This section determines the share of O replaced by S at which RbHf2AlO6 (P4/mmm) attains a density of 5.5 g/cm³, with a tolerance of 0.2 g/cm³. All runs use PBE in VASP 6.6.1. Calculations can be run only at the settings 0, 16.7, 66.7, 83.3 and 100 %.

A first calculation at 66.7 % gives 5.0 g/cm³.

With the value below the target, a probe at 16.7 % follows. It returns 5.8 g/cm³.

No available setting meets the target of 5.5 g/cm³. The two neighbouring settings 16.7 % and 66.7 % give results on either side of it. Both miss the tolerance. The nearest result is that of 16.7 %, which gives 5.8 g/cm³. Linear interpolation places the target at about 35 %.